CaCO3 (Pnma): the biaxial strain in the (001) plane that gives a chosen effective electron mass

Search over biaxial strain in the (001) plane for CaCO3 (Pnma). Target effective electron mass: 1.367 mₑ within 0.004 mₑ. Each run is an r2SCAN calculation in VASP. The available settings are 0, +0.8, +1.6 and +2.4 %. No others can be run.

The first run is at +0.8 %. It gives 1.337 mₑ. This is too low. One run does not show which way to go, so a second run is made at +2.4 %. It gives 1.398 mₑ. Drawing a straight line through the two latest runs points to about +1.59 %. So the next run is at +1.6 %, which gives 1.369 mₑ. The target was 1.367 mₑ. This result is within the tolerance. No further runs are needed.